The question was at which pressure the band gap of Si3Ge3N8 (Cc) reached 4.4 eV, within 0.1 eV. We answered it with r2SCAN calculations in VASP 6.6.1. The available settings were 0, 5, 10 and 20 GPa. No others could be used.

A first run at 20 GPa came out at 4.8 eV.
The first run had used the setting at one end of the range. Its result was too high. Only settings on one side were left. The next was 5 GPa. It gave 4.2 eV.
The linear estimate from the last two runs was about 10.0 GPa. The nearest setting we could use was 10 GPa. There the value was 4.4 eV.
That fell within the tolerance. No further run was needed.